Using PBE in the unnamed code, I searched for the strain along [0001] under uniaxial stress at which ScInCdO4 (R3m) has a minimum direct gap of 1.157 eV, to within 0.007 eV. The available runs cover -1.5, 0, +1.5 and +3 % and nothing in between.

I start at 0 % and get 1.255 eV. The value is too high. With a single run I cannot tell the direction, so I make a second run at +1.5 %, which gives 1.206 eV. Drawing a straight line through the last two results puts the target at about +3.0 %. At +3 %, the nearest setting I can use, the result is 1.155 eV. That is within the tolerance, so I ended the search here after three runs.